## Which of the crystals of four elements has the wanted density

Among 13 crystals of four elements, one with a density of 5.946 g/cm³, within 0.200 g/cm³, is sought. Calculations with r2SCAN in GPAW 26.7.0 are run one candidate at a time.

The mean atomic mass is known for all candidates. It is listed below.

| candidate | mean atomic mass (u) |
|---|---|
| Co2NiRuSi8 (Cmmm) | 41.9 |
| KNaMnCl6 (P312) | 36.6 |
| Co2NiRuSi8 (Pmmm) | 41.9 |
| CoPtAsP (Pmm2) | 90.0 |
| Cu5Ag4Sn2Sb (Cm) | 92.4 |
| Na2SnPbO4 (P-6m2) | 54.5 |
| MgPb2SeS2 (I4/mmm) | 97.0 |
| CaPbPBr (Pmm2) | 89.5 |
| VMoGe3As (Cm) | 73.3 |
| SnPb3Se2S2 (Pmm2) | 120.3 |
| CsRbAg2F6 (I422) | 54.8 |
| Na2PbPBr (Cmmm) | 72.8 |
| ScGeSbTe4 (Cmme) | 107.1 |

For crystals of four elements, earlier results link the mean atomic mass and the density. A higher mean atomic mass mostly means a higher density. The choice of candidates follows this rule.

CaPbPBr is the first candidate. It gives 3.832 g/cm³. This is under the target. Next is SnPb3Se2S2, with a higher mean atomic mass of 120.3 u. The result is 7.185 g/cm³. A straight line through the last two results puts the target at a mean atomic mass of about 108.9 u. Of the candidates left, ScGeSbTe4 comes nearest, with 107.1 u. It gives 5.841 g/cm³. This crystal is the one we looked for. The search ends here.